For TiSnS4 (I-4m2) we search for the pressure that gives a mean nearest-neighbour distance of 2.422 Å within 0.002 Å. Each run is a PBE calculation in GPAW 26.7.0. Calculations can be done at 0, 1.5, 3 and 4.5 GPa, and at no other setting.

We start at 0 GPa and get 2.447 Å.

Our last value was too high, and since pressure usually brings the atoms closer together, we know where to look next. The run at 3 GPa gives 2.422 Å.

That is close enough to 2.422 Å to count, so the search ends after two runs.